# Search among crystals of space group Cm for a target effective electron mass

Goal: find among 8 crystals of space group Cm a crystal whose effective electron mass is 0.23 mₑ, within 0.01 mₑ. Each candidate was calculated separately with PBE in the unnamed plane-wave code.

From earlier calculations we had the following values of band gap for the candidates.

<table>
<tr><th>candidate</th><th>band gap (eV)</th></tr>
<tr><td>Al6Sb3AsP2</td><td>0.4</td></tr>
<tr><td>AlGa2InSe6</td><td>0.5</td></tr>
<tr><td>Zn3Cd4HgSe8</td><td>0.4</td></tr>
<tr><td>In4Br3Cl</td><td>1.3</td></tr>
<tr><td>Zn4Te2SeS</td><td>0.9</td></tr>
<tr><td>AlGa2InO6</td><td>2.1</td></tr>
<tr><td>AlGa2InS6</td><td>1.0</td></tr>
<tr><td>Al3In2BN6</td><td>1.6</td></tr>
</table>

Earlier results for crystals of space group Cm showed that those with a larger band gap mostly have a larger effective electron mass. This guided the choice of candidates.

For AlGa2InS6, the first candidate, the result was 0.19 mₑ. This was too low, so a crystal with a larger band gap came next: Al3In2BN6, whose band gap is 1.6 eV. It gave 0.23 mₑ. This crystal met 0.23 mₑ, which ended the search after two runs.